## Picking a candidate from crystals of space group P-4m2 with a given Young's modulus

The question is which of 12 crystals of space group P-4m2 has a Young's modulus of 82.41 GPa, within 7.00 GPa. The Young's modulus is calculated with PET-MAD-S 1.6+D3(BJ) in UPET 0.3.1, one candidate at a time.

From earlier calculations we already know the mean nearest-neighbour distance of each candidate:

| candidate | mean nearest-neighbour distance (Å) |
|---|---|
| In3CuP2Te2 | 2.555 |
| Ti2PdPtSiGe | 2.526 |
| Al2AsP | 2.392 |
| B2PN | 1.745 |
| GePbC2 | 2.079 |
| Ti2Pt2SiGe | 2.539 |
| GaIn5Sb6 | 2.779 |
| In2SbP | 2.636 |
| GaIn2As2P | 2.510 |
| Cd2SeS | 2.566 |
| Mg2SeS | 2.480 |
| Cd2TeSe | 2.703 |

For crystals of space group P-4m2, previous results suggest that the mean nearest-neighbour distance and the Young's modulus tend to move in opposite directions. So a candidate with a larger mean nearest-neighbour distance is likely to have a lower Young's modulus.

The calculation for In3CuP2Te2, the first candidate, gives 63.91 GPa. That is too low, so the next candidate should have a smaller mean nearest-neighbour distance: GaIn2As2P, with 2.510 Å. It gives 82.92 GPa. So this crystal is the one, found after two runs.